The task is to find which of 11 point defects in crystals that contain aluminium has a substitution energy of 1.236 eV, to within 0.070 eV. We work through the candidates one by one. The calculations use PBEsol in GPAW 26.7.0.

The following table gives the change in volume per atom of every candidate, taken from earlier calculations.

| candidate | crystal structure | defect | change in volume (%) |
|---|---|---|---|
| AlGa5As6 | P3m1 | Zn-doped, cell of 36 atoms | -0.340 |
| MnAlCoSi | F-43m | As-doped, cell of 32 atoms | 0.643 |
| TiNbAl6 | P4/mmm | Cd-doped, cell of 32 atoms | 1.276 |
| AlGa3Sb2As2 | P-4m2 | Pb-doped, cell of 32 atoms | 2.424 |
| Al4CuIr | I422 | Ni-doped, cell of 24 atoms | -1.653 |
| NbAlRu2 | Heusler | Ti-doped, cell of 32 atoms | -0.547 |
| AlGaInAs3 | Pm | Pb-doped, cell of 24 atoms | 3.634 |
| SrAlSi | P-6m2 | Ga-doped, cell of 24 atoms | 1.067 |
| Al2InAsP2 | Imm2 | Sn-doped, cell of 30 atoms | 0.184 |
| AlRh3 | P6_3/mmc | Cd-doped, cell of 24 atoms | 1.448 |
| Al3As2P | I-4m2 | Ge-doped, cell of 30 atoms | 0.259 |

For point defects in crystals that contain aluminium, earlier results show that the change in volume per atom and the substitution energy mostly rise together. So a larger change in volume per atom points to a higher substitution energy. I chose candidates with this in mind.

The first candidate is As-doped MnAlCoSi. Its substitution energy comes out as 1.130 eV.

Since the result is too low, we look for a larger change in volume per atom. Cd-doped TiNbAl6 has 1.276 %. Its result is 1.276 eV.

This is within the tolerance. So this crystal is the one, found after two runs.